Target: elastic constant C11 of LiI (rock salt) equal to 61.76 GPa, within 3.00 GPa. The pressure needed is found from PBEsol calculations in Quantum ESPRESSO 7.5. Runs are possible only at the following settings: 0, 1.5, 3 and 6 GPa.

A first run at 0 GPa gives 42.51 GPa. 3 GPa was chosen next, because the first run, made at one end of the range, had given a value that was too low and left settings on only one side. It gave 70.00 GPa.

By a straight line through the two latest results, the target lies at about 2.1 GPa. The run at 1.5 GPa, nearest to it, gives 56.60 GPa. Neither 1.5 GPa nor 3 GPa gives a result within the tolerance, although the target of 61.76 GPa lies between their results and no setting exists between the two. Closest result: 56.60 GPa, for 1.5 GPa. The target would be reached at about 2.1 GPa on a straight line between the two results.